For In4Sb3P (P-43m), which strain along [110] under uniaxial stress brings the uniaxial stress to −0.9 GPa, within 0.1 GPa? We calculate it with LDA, using the unnamed plane-wave code. The settings we can actually compute are -1.5, -0.75, +0.75 and +1.5 %, and no others.

The first calculation is at −0.75 %, and it gives −0.4 GPa. The current value is too high, and more stretching needs more tensile stress. So the next run uses −1.5 %. The result is −1.0 GPa. That is inside the tolerance. No further runs are needed. For exactly −0.9 GPa, interpolation gives a setting of about −1.375 %.